Target: a Debye temperature of 273 K, within 10 K, among 11 crystals that contain tin. Candidates are run one by one with SevenNet-l3i5 in SevenNet 0.13.0.

Already available for all candidates is the mean atomic mass:

| candidate | structure | mean atomic mass (u) |
|---|---|---|
| CuAgSn3 | P3m1 | 105.51 |
| Ag3AuSn4 | Cmce | 124.43 |
| In4Si2GeSnO14 | Cm | 42.31 |
| Cd2SiSnP4 | I-4 | 61.94 |
| TiSi2SnO8 | I-4m2 | 29.23 |
| Si3GeSn2C4 | R3m | 44.23 |
| SnPbTeO2 | I4mm | 97.10 |
| CuAu3Sn4 | C2/m | 141.16 |
| SnSiO4 | C222_1 | 35.13 |
| CoAg4PdSn2 | Pm | 104.28 |
| Sc2CdSnO6 | P-6m2 | 41.70 |

Among crystals that contain tin, a higher mean atomic mass has mostly gone with a lower Debye temperature in earlier results, and the choice follows this.

First: Sc2CdSnO6, with a Debye temperature of 335 K. Above the target. A higher mean atomic mass is tried with Cd2SiSnP4 (61.94 u), which gives 272 K. This crystal is the one looked for, found after two runs.